Screening crystals that contain germanium for a target density

This search targets a density of 5.391 g/cm³, within 0.070 g/cm³, among 9 crystals that contain germanium. Each candidate is calculated separately with rev-vdW-DF2 in VASP 6.6.1. For all candidates, the mean atomic mass is available beforehand:

```
candidate     structure  mean atomic mass (u)
ZnGeTeSe          P-6m2                 86.15
Ge7SnTe2Se5S         Pm                 81.83
Cu2Ge2TeSe3          Pm                 79.61
MoGeSe2S2            Cm                 65.11
Ge2Pb2Se3S3        C2/m                 89.28
Si4Ge3SnC2          R3m                 47.30
GeSnPbTe4           R3m                129.85
GeSnSe2          Pmn2_1                 87.32
Si4Ge2PbC3         P3m1                 50.08
```

For crystals that contain germanium, a higher density has mostly been found together with a higher mean atomic mass, and the selection relies on this.

We start with MoGeSe2S2, which gives 5.141 g/cm³. This is too low, so a crystal with a higher mean atomic mass follows: Ge7SnTe2Se5S, with 81.83 u. It gives 5.459 g/cm³. The search concludes with this crystal, which matches the target.